## Matching a wanted change in volume per atom within iron-doped crystals that contain iridium

The goal is a change in volume per atom of −1.13 %, with a tolerance of 0.08 %. We go through 12 iron-doped crystals that contain iridium one at a time and calculate the change in volume per atom with PBEsol in VASP. For each candidate, earlier calculations supply the distance to the site's neighbours, shown in the table that follows.

```
candidate   crystal structure                      defect  mean distance to neighbours (Å)
Ir                        fcc  Fe-doped, cell of 27 atoms                            2.682
IrRu                     R-3m  Fe-doped, cell of 32 atoms                            2.672
TaIrSi                   Pnma  Fe-doped, cell of 24 atoms                            2.328
IrSi                    P2_13  Fe-doped, cell of 32 atoms                            2.662
Co3IrSi4                   R3  Fe-doped, cell of 32 atoms                            2.528
Zn11Ir2                 I-43m  Fe-doped, cell of 26 atoms                            2.587
V6CoIr                   Pm-3  Fe-doped, cell of 32 atoms                            2.592
CoIrSi4                  R-3m  Fe-doped, cell of 24 atoms                            2.310
Al4Co2NiIr             P4/mmm  Fe-doped, cell of 32 atoms                            2.634
Al4Co2CuIr               R-3m  Fe-doped, cell of 32 atoms                            2.458
AlIr                CsCl type  Fe-doped, cell of 32 atoms                            2.598
IrO2                     Pa-3  Fe-doped, cell of 24 atoms                            1.927
```

The choice follows a trend in earlier results for iron-doped crystals that contain iridium: where the distance to the site's neighbours is larger, the change in volume per atom is mostly larger as well. For the first candidate, Fe-doped Co3IrSi4, the calculation yields a change in volume per atom of −1.55 %. This is too low, so the next candidate has a larger distance to the site's neighbours: Fe-doped Al4Co2NiIr, at 2.634 Å. It gives −0.31 %. From a straight line through the two latest points, the target lies at a distance to the site's neighbours of about 2.564 Å. Among the rest, Fe-doped Zn11Ir2 with 2.587 Å is closest. It returns −1.18 %. The search therefore ends with this crystal as the one sought.